Our target is a lattice parameter a of 5.2577 Å for ZnCu2GeS4 (I-42m), with a tolerance of 0.0030 Å. The quantity to vary is the share of S replaced by Cl. Calculations are done with PBEsol in the unnamed plane-wave code. Only the settings 0, 3.12, 5 and 12.5 % are available for the calculations.

A first calculation at 12.5 % yields 5.3167 Å.

The first setting lies at the end of the range. Its value is too high. So the search continues on the one side that is left, with 5 %. This gives 5.2794 Å.

A straight line through the last two runs reaches the target at about 0.6 %. The nearest available setting is 0 %. It gives 5.2558 Å.

This lies within the tolerance, so we are done.